Search for MgCdTe2 (R3m): at what thickness of a film with (11-20) faces is the electron affinity equal to 3.72 eV, within 0.01 eV? Each run is a PBE calculation in GPAW 26.7.0. Runs are available only at 7, 9.3, 11.6 and 13.9 Å.

At 11.6 Å, the first run gives 3.79 eV. The result is too high. One point does not give a direction. So the next run is at 7 Å, giving 3.60 eV. The results at 7 Å and 11.6 Å bracket the target. The next run is at 9.3 Å, which lies between. Result: 3.71 eV. This is within the tolerance. The search ends.